Target: a refractive index at 589 nm of 3.364, within 0.070. Candidates: 10 crystals of three elements. Each is calculated in turn with PBEsol, using VASP 6.6.1.

Known minimum direct gaps of the candidates, from earlier calculations:

| candidate | minimum direct gap (eV) |
|---|---|
| SiGeO4 (I-4) | 4.8 |
| GeSiO3 (cubic perovskite) | 2.4 |
| NaCdF3 (cubic perovskite) | 4.4 |
| Al2AsN (Cm) | 1.6 |
| Nb2MoO8 (Cmm2) | 1.7 |
| AlCuSe2 (P6_3/mmc) | 1.1 |
| Zn2SiO4 (I-42d) | 2.8 |
| CaHF (P4/nmm) | 2.4 |
| CaWO4 (I4_1/a) | 4.0 |
| BaTiO3 (P4mm) | 2.2 |

For crystals of three elements, a larger minimum direct gap has mostly gone with a lower refractive index at 589 nm in earlier results, and the choice follows this. First candidate: GeSiO3, with 2.914. Since the value is too low, the next candidate has a smaller minimum direct gap: Al2AsN, with 1.6 eV. Result: 3.648. By a straight line through the last two points, the target lies near a minimum direct gap of 1.9 eV. Nb2MoO8, with 1.7 eV, comes closest and gives 2.998. All three runs are done, and none gives the wanted crystal. By the search rule and the results, its minimum direct gap should be between 1.6 eV and 1.7 eV, but no untried candidate falls there. The closest result was 3.648, for Al2AsN.